We look among 14 lead vacancies for one with a defect formation energy of -5.547 eV, within 0.090 eV. The candidates are calculated one after the other with MACE-MPA-0, using MACE. For each candidate, the outward shift of the neighbours is already known from previous calculations. These values are collected below.

| candidate | crystal structure | defect | mean outward shift of neighbours (Å) |
|---|---|---|---|
| Pb5Sb | R32 | Pb vacancy (next to 10 Pb and 2 Sb), cell of 23 atoms | -0.1 |
| Si2Pb3C | I-4m2 | Pb vacancy (next to 4 Si), cell of 29 atoms | -1.2 |
| SiPbC2 | P3m1 | Pb vacancy (site 1 of 2), cell of 31 atoms | -1.5 |
| CdPbTe2 | R-3m | Pb vacancy, cell of 27 atoms | 0.1 |
| GePb | zinc blende | Pb vacancy, cell of 31 atoms | -0.9 |
| PbCl2 | fluorite | Pb vacancy, cell of 23 atoms | 0.3 |
| SnPb4Se3S2 | R-3m | Pb vacancy (site 2 of 2), cell of 29 atoms | 0.1 |
| Li2MgPb | Heusler | Pb vacancy, cell of 31 atoms | -0.1 |
| Pd3Pb2S2 | R-3m | Pb vacancy (8-fold site), cell of 27 atoms | 0.0 |
| Au4PbBi | F-43m | Pb vacancy, cell of 23 atoms | -0.1 |
| SiPbTeC | – | Pb vacancy, sheet, cell of 35 atoms | 0.3 |
| PbTe | I4/mmm | Pb vacancy, +1% biaxial strain in the (001) plane, cell of 31 atoms | 0.0 |
| GePbC2 | P3m1 | Pb vacancy (site 1 of 2), cell of 31 atoms | 0.1 |
| PbS | rock salt | Pb vacancy, cell of 31 atoms | 0.1 |

For lead vacancies, previous results indicate that the defect formation energy is mostly higher where the outward shift of the neighbours is larger. The search makes use of this when choosing the next crystal. For the first candidate, the Pb vacancy in GePbC2, the defect formation energy comes out at 2.868 eV. That is too high, so the next candidate is a crystal with a smaller outward shift of the neighbours: the Pb vacancy in SiPbC2, whose outward shift of the neighbours is -1.5 Å. It gives -5.501 eV. This crystal meets the requirement, and the search is complete.